**Finding the share of Hf replaced by Zr at which CaHfN2 (R-3m) has the desired density**

At what share of Hf replaced by Zr does the density of CaHfN2 (R-3m) reach 7.51 g/cm³, within 0.20 g/cm³? This is determined by calculations with PBEsol in the unnamed plane-wave code. The available settings are limited to 0, 33.3, 66.7 and 100 %, and no runs can be made at other values.

The search begins at 33.3 %, with a result of 7.04 g/cm³. The value is too low, but a single run does not indicate the direction. A second run at 100 % gives 5.09 g/cm³. The last step led away from the target. Turning to the other side, the run at 0 % gives 8.03 g/cm³. Neither 0 % nor 33.3 % gives a result within the tolerance, although the target of 7.51 g/cm³ lies between them and no setting exists between the two. Of these, 33.3 % is closer, with 7.04 g/cm³. By a straight line between the two results, the target would be reached at about 17 %.